**Identifying a crystal with a given minimum direct gap among crystals that contain zinc**

Using PBEsol in VASP, we calculated the minimum direct gap for one candidate at a time in order to find which of 12 crystals that contain zinc reaches 3.50 eV within 0.07 eV.

Earlier calculations provide the volume per atom of each candidate. These are collected in the following table.

| candidate | volume per atom (Å³) |
|---|---|
| MgZnCd3Te5 (R3m) | 32.767 |
| ZnIn2Se4 (I-4) | 26.512 |
| Mg2ZnCdO4 (P4mm) | 10.597 |
| Mg3Zn2S5 (I4/mmm) | 16.757 |
| Mg2ZnN2 (I4/mmm) | 11.850 |
| ZnCd4Te4Se (R3m) | 31.707 |
| Zn5Te4Se (I-4m2) | 26.786 |
| Mg2Zn2Te3S (Cm) | 27.838 |
| Sc2ZnGeO6 (I4/m) | 10.365 |
| ZnSiH2O4 (Pm) | 7.344 |
| LuZnAgP2 (P3m1) | 18.103 |
| Sc4ZnCdSe8 (C2) | 27.774 |

The selection relied on a trend seen in earlier results for crystals that contain zinc, in which a larger volume per atom usually accompanies a smaller minimum direct gap.

For the first candidate, Zn5Te4Se, the calculation gave 1.09 eV. To raise the value, a candidate with a smaller volume per atom was selected. ZnSiH2O4, with 7.344 Å³, gave 3.52 eV. This crystal thus satisfies the target of 3.50 eV and concludes the search.